## AlBN2 (P3m1): solving for the share of Al replaced by Sc that yields a given volume per atom

Goal of this workflow: a volume per atom of 9.477 Å³ (within 0.090 Å³) for AlBN2 (P3m1), reached by adjusting the share of Al replaced by Sc. Each run is a vdW-DF3-opt2 calculation in Quantum ESPRESSO 7.5. Calculations are possible at 0, 33.3, 66.7 and 100 %, and at no other settings.

The first run, at 0 %, gives 8.326 Å³. With the first run at the end of the range already too low, every remaining candidate lies on one side. The workflow picks 66.7 % and obtains 9.511 Å³. Since the value is within the tolerance, the workflow stops at this point.